Calculations with LDA in VASP 6.6.1 were used to find the strain along [0001] under uniaxial stress at which BN (wurtzite) attains an electronic permittivity of 4.598, within 0.004. The settings available for the runs are limited to -3, -1.5, 0, +1.5 and +3 %.

The first run, at -1.5 %, gave 4.555. As the value was too low and the direction of change was not yet known, a second run was made at -3 %. It gave 4.542. According to a straight line through the two latest results, the target lies at about +3.5 %. At +3 %, the nearest possible setting, 4.625 was obtained. By a linear estimate, the target is reached at about +1.0 %. The run at the nearest setting, +1.5 %, yielded 4.596. With this, the target was reached to within the tolerance after four runs in total.

In the following table, each run is listed in the order of its execution.

\begin{tabular}{lr}
\hline
strain (\%) & electronic relative permittivity \\
\hline
-1.5 & 4.555 \\
-3 & 4.542 \\
3 & 4.625 \\
1.5 & 4.596 \\
\hline
\end{tabular}